The question is which of 12 crystals that contain molybdenum has a minimum direct gap of 1.557 eV, within 0.030 eV. It is answered by calculating the minimum direct gap of the candidates one by one, with r2SCAN+rVV10 in VASP.

From earlier calculations, the volume per atom is already available for every candidate. These values are shown below.

| candidate | structure | volume per atom (Å³) |
|---|---|---|
| Mo4TeSe3S4 | Pm | 20.050 |
| WMo3Se8 | Pmm2 | 20.757 |
| WMoTeSe3 | P3m1 | 21.899 |
| MoTeSe | P6_3mc | 23.048 |
| MoS2 | R3m | 18.008 |
| CdMoTeO6 | P-42_1m | 13.839 |
| W3MoS8 | P-6m2 | 18.121 |
| Mo4Te7Se | P3m1 | 25.089 |
| MoSe2 | R3m | 20.701 |
| MoSe2 | P6_3/mmc | 20.703 |
| MoTe2 | R3m | 25.921 |
| WMo3Se2S6 | Imm2 | 18.770 |

Earlier results for crystals that contain molybdenum show that those with a larger volume per atom mostly have a smaller minimum direct gap. This is used to guide the choice of the next candidate.

The first candidate is MoSe2 (P6_3/mmc), for which a minimum direct gap of 1.489 eV is obtained.

This result is too low, so a crystal with a smaller volume per atom is chosen next: MoSe2 (R3m), whose volume per atom is 20.701 Å³. It gives 1.553 eV.

This result lies within the tolerance, and the search among the crystals is stopped here after two runs.